Using PBEsol in VASP 6.6.1, I searched for the biaxial strain in the (0001) plane at which SrPtTeO6 (P312) has a band gap of 2.46 eV, with a tolerance of 0.01 eV. It should be said that runs could only be carried out at -4.5, -3, -1.5 and 0 %, and no intermediate settings were considered.

The search began with a run at 0 %, giving 2.22 eV. The first run used the setting at one end of the available range, and the value it gave was too low. This meant that only the settings on one side of it were left to try, so the next run used -1.5 %, which gave 2.38 eV. This is closer but still short of the target, so I moved further in the same direction to -3 %, which gives 2.46 eV. This lies close enough to the target of 2.46 eV, and the search was therefore stopped after three runs.